To find the share of As replaced by P at which AlAs (zinc blende) has a volume per atom of 22.54 Å³ (within 0.10 Å³), calculations were run with PET-MAD-S 1.6+D3(BJ) using UPET 0.3.1. The settings covered by the runs are 0, 25, 50, 75 and 100 %. No other settings can be checked with this data.

The first setting tried is 75 %, and the result is 20.79 Å³. Since the value is too low and the direction is not yet known, a second run is made at 25 %. The result is 21.99 Å³.

Following a straight line through the two most recent runs, the target would be met at roughly 2 %. At 0 %, the nearest setting, the result is 22.58 Å³. This is within the tolerance, and the search ends after three runs.

The table below lists all of the runs described above, in the order in which they were made.

```
share replaced (%),volume per atom (Å³)
75,20.79
25,21.99
0,22.58
```